Screening crystals of space group I4/mmm for a given density

The goal is a crystal with a density of 3.393 g/cm³. A deviation of up to 0.400 g/cm³ is accepted. There are 11 crystals of space group I4/mmm to choose from. We calculate them one by one with AM05 in VASP.

The known mean atomic mass of the candidates is as follows.

| candidate | mean atomic mass (u) |
|---|---|
| Al3Ag | 47.2 |
| V2Ga | 57.2 |
| Sc2BC2 | 24.9 |
| Mo4N3 | 60.8 |
| CaC2 | 21.4 |
| CoAuSn | 124.9 |
| Ba2ZrO4 | 61.4 |
| AlAu2 | 140.3 |
| SrC2 | 37.2 |
| ScNbSi4 | 41.7 |
| BaC2 | 53.8 |

Earlier work on crystals of space group I4/mmm shows a trend. A higher mean atomic mass mostly comes with a higher density. The next candidate is chosen with this in mind.

We start with CaC2. The calculated density is 2.263 g/cm³.

This is too low. So a crystal with a higher mean atomic mass is next: SrC2, with a mean atomic mass of 37.2 u. It gives 3.288 g/cm³.

This crystal meets the target of 3.393 g/cm³. No more candidates need testing.